**A target minimum direct gap among crystals that contain magnesium**

I wanted to find which of 8 crystals that contain magnesium has a minimum direct gap of 1.19 eV, within 0.20 eV, calculating the minimum direct gap for one candidate at a time with HSE06 in the unnamed plane-wave code.

From earlier calculations I already have the formation energy for every candidate, as shown in the following table.

```
candidate          formation energy (eV/atom)
MgBi2O6 (C2/m)                        −1.0104
MgP2O6 (C2/m)                         −2.2585
BaMg2As2 (P-3m1)                      −1.1047
MgGeO3 (R-3)                          −2.2028
MgSb2O6 (C2/m)                        −1.5839
Mg2CdSe3 (Cc)                         −1.1968
Mg2GeSnSe6 (R3)                       −0.6366
Mg2Zn3TeSe4 (R3m)                     −0.9751
```

Among crystals that contain magnesium, earlier results indicate that a higher formation energy usually comes with a smaller minimum direct gap. This tells me which candidate to try. I began with BaMg2As2, whose minimum direct gap I calculated as 2.18 eV. The result is above the target. Next came Mg2Zn3TeSe4, with a higher formation energy of −0.9751 eV/atom, which gave 1.53 eV. To bring the value down, I picked Mg2GeSnSe6, with a higher formation energy (−0.6366 eV/atom), and got 0.88 eV. After three runs, I am ending the search without a match. Based on the results so far and the rule guiding the search, the crystal I am looking for should have a formation energy between −0.9751 eV/atom and −0.6366 eV/atom, but none of the untried candidates falls in that range. The closest result was that of Mg2GeSnSe6, with 0.88 eV.